At which biaxial strain in the (001) plane does the band gap of Ba3In2O6 (I4/mmm) come to 1.370 eV, within 0.004 eV? This was determined from SCAN calculations in VASP. Only the settings -2.4, -1.6, -0.8 and 0 % are accessible in the present set of runs.

At 0 %, the initial calculation yields 1.287 eV. -0.8 % was tried next, because the first run, made at the end of the range of settings, gave a value that was too low and left candidates on one side only. It gave 1.318 eV. A straight line through the last two runs reaches the target at about -2.14 %. The nearest available setting, -2.4 %, gives 1.371 eV. This lies within the tolerance, and the search for 1.370 eV ended after three runs.

The runs described above are listed below in the order in which they were performed.

| strain (%) | band gap (eV) |
|---|---|
| 0 | 1.287 |
| -0.8 | 1.318 |
| -2.4 | 1.371 |